This section searches 11 hafnium-doped crystals that contain carbon for a substitution energy of -0.20 eV ± 0.02 eV. Calculations use PBEsol in VASP, one candidate at a time. The distance to the site's neighbours of each candidate is known from earlier calculations:

| candidate | crystal structure | defect | mean distance to neighbours (Å) |
|---|---|---|---|
| Ti2PbC | P6_3/mmc | Hf-doped, cell of 32 atoms | 2.216 |
| TiVCN | R3m | Hf-doped, cell of 28 atoms | 2.168 |
| Zr3CN2 | P-3m1 | Hf-doped, cell of 24 atoms | 2.286 |
| Zr3TaC4 | Pm-3m | Hf-doped, cell of 32 atoms | 2.288 |
| TiTaC2 | P4/mmm | Hf-doped, cell of 32 atoms | 2.241 |
| Zr2CS | P6_3/mmc | Hf-doped, cell of 32 atoms | 2.277 |
| NbC | rock salt | Hf-doped, cell of 32 atoms | 2.244 |
| ZrTiCN | R3m | Hf-doped, cell of 28 atoms | 2.247 |
| Ti3NbAl2C2 | P3m1 | Hf-doped, cell of 32 atoms | 2.227 |
| ZrWCO | R3m | Hf-doped, cell of 28 atoms | 2.197 |
| TiWC | P3m1 | Hf-doped, cell of 27 atoms | 2.179 |

For hafnium-doped crystals that contain carbon, earlier results indicate that the substitution energy is mostly lower where the distance to the site's neighbours is larger. Candidates are selected accordingly. Candidate 1: Hf-doped ZrWCO, result -0.09 eV. Above target. A candidate with a larger distance to the site's neighbours is taken: Hf-doped Ti2PbC, distance to the site's neighbours = 2.216 Å, giving 0.02 eV. Hf-doped Ti2PbC does not follow the rule of thumb: its result lies further from the target. Distance to the site's neighbours alone does not determine the outcome. Since the value is above the target, Hf-doped ZrTiCN is chosen for its larger distance to the site's neighbours (2.247 Å). Result: -0.22 eV. The crystal sought has been found, after three runs.